# Search of crystals that contain sulfur for a set value of degree of spin polarisation near the Fermi level

The aim is to find which of 9 crystals that contain sulfur has a degree of spin polarisation near the Fermi level of 35 %, to within 2 %. The degree of spin polarisation near the Fermi level is calculated with PBEsol in CP2K 2026.2, one candidate at a time. All crystal structures were relaxed beforehand with rev-vdW-DF2.

Known values of mean atomic mass for the candidates are as follows.

| candidate | mean atomic mass (u) |
|---|---|
| ReMoS4 (P-6m2) | 68.40 |
| ZrTiVS6 (P3m1) | 42.49 |
| VReSe2S2 (P-6m2) | 76.54 |
| VWS4 (P-6m2) | 60.50 |
| VReTe2S2 (P-6m2) | 92.75 |
| ReWS4 (P-6m2) | 83.05 |
| VPtS4 (P-3m1) | 62.38 |
| ZrNbVS6 (P3m1) | 47.49 |
| NbReSe2S2 (P-6m2) | 83.53 |

Among crystals that contain sulfur, a higher mean atomic mass has mostly gone with a lower degree of spin polarisation near the Fermi level in earlier results, and the choice of candidates is guided by this.

First, ReWS4 is calculated, giving a degree of spin polarisation near the Fermi level of 7 %. Too low, so the search moves to a lower mean atomic mass. VWS4, at 60.50 u, yields 34 %. This is the crystal sought, as its value is close enough to 35 %.